Which of the 11 crystals of space group P4/mmm that contain tungsten has an electron–phonon coupling constant of 0.20? A result within 0.02 is accepted, and the electron–phonon coupling constant is obtained for each candidate separately from PBEsol calculations in the unnamed plane-wave code. The following values of the Drude plasma energy are available from earlier calculations.

| candidate | Drude plasma energy (eV) |
|---|---|
| NbW | 7.15 |
| Ru2WMo | 8.71 |
| RhW | 7.23 |
| VWSi2Ge2 | 3.29 |
| TiTaW2 | 8.03 |
| V3W | 7.62 |
| Ta3W | 8.14 |
| IrW | 7.38 |
| TiIr2W | 6.55 |
| AlRh2W | 5.27 |
| Nb3W | 8.31 |

For crystals of space group P4/mmm that contain tungsten, earlier results indicate that the electron–phonon coupling constant is mostly larger where the Drude plasma energy is higher. This trend is used in choosing the next candidate.

A first calculation is made for RhW, giving 0.33. The value lies above the target. A candidate with a lower Drude plasma energy is therefore needed, and TiIr2W, with 6.55 eV, is calculated, giving 0.73. Against expectation, TiIr2W has taken the search further from the target. Thus the Drude plasma energy alone does not decide the outcome, and further candidates must be tried. Since the result exceeds the target, the next candidate should have a lower Drude plasma energy. VWSi2Ge2 is chosen (3.29 eV), and 0.17 is obtained. Since the result falls short of the target, the next candidate should have a higher Drude plasma energy. AlRh2W is chosen (5.27 eV), and 0.19 is obtained. This crystal meets the target within the tolerance, and no further candidates are examined after four runs.